Finding the pressure at which Ge (diamond) reaches a set shortest interatomic distance

Using PBE in the unnamed code, runs at several settings of pressure are made until the shortest interatomic distance of Ge (diamond) lies within 0.01 Å of 2.28 Å. Results can be obtained for 0, 9, 15 and 30 GPa, and for no other settings.

Run one is made at 0 GPa and gives 2.50 Å. Known from physics: pressure usually brings the atoms closer together. With the current value too high, the search moves to 9 GPa and obtains 2.40 Å. The straight line through the last two points meets the target near 19.8 GPa. Next, then, is 15 GPa, with 2.36 Å. Next comes 30 GPa, the available setting nearest to 27.0 GPa, where a straight line through the last two runs reaches the target. It gives 2.28 Å. This is within the tolerance, so the search ends here.